The question for NbVS4 (Cmmm) is at which pressure its lattice parameter b reaches 8.2002 Å, within 0.0080 Å. We answer it with PBEsol calculations in VASP. We can run the calculations at 0, 2, 4 and 8 GPa and at no other settings.

The first run, at 8 GPa, gives 8.1280 Å. So far the result is too low. We know that pressure usually shortens the lattice parameters, so that points to 2 GPa as the next setting. It gives 8.2351 Å. From the last two runs, a linear estimate lands at about 4.0 GPa. The closest setting we can use is 4 GPa. Result: 8.1968 Å. That result is within the tolerance, which wraps up the search after three runs.